We look for a density of 3.53 g/cm³, within 0.30 g/cm³, among 15 crystals that contain nickel, calculating one candidate at a time with MACE-MPA-0 in MACE 0.3.16.

Each candidate's mean atomic mass is already available:

```
candidate       structure  mean atomic mass (u)
Al2Ni           CdI2 type                    38
Al4Ni                R-3m                    33
CdNi3N              Pm-3m                    60
Co3Ni2Ru5            Cmmm                    80
Ni5S8                C2/m                    42
V6NiCu               Pm-3                    53
NiIrGe           P6_3/mmc                   108
Mn3Ni8Pt             C2/m                    69
Mg2Co3Ni3C2          Pmmm                    43
CoNiSi2P2             R3m                    39
Co2Ni4PdPt           Pmmm                    82
V7Ni               I4/mmm                    52
ZrAlInNi2            Cmmm                    70
Ba3Ni                Cmmm                   118
NiReGe       half-Heusler                   106
```

We can use a trend from earlier results: in crystals that contain nickel, a higher mean atomic mass usually comes with a higher density. The first candidate is V7Ni, with a density of 6.61 g/cm³. That is too high, so the next crystal should have a lower mean atomic mass: Al4Ni, with 33 u. It gives 3.72 g/cm³. The answer is Al4Ni, with 3.72 g/cm³.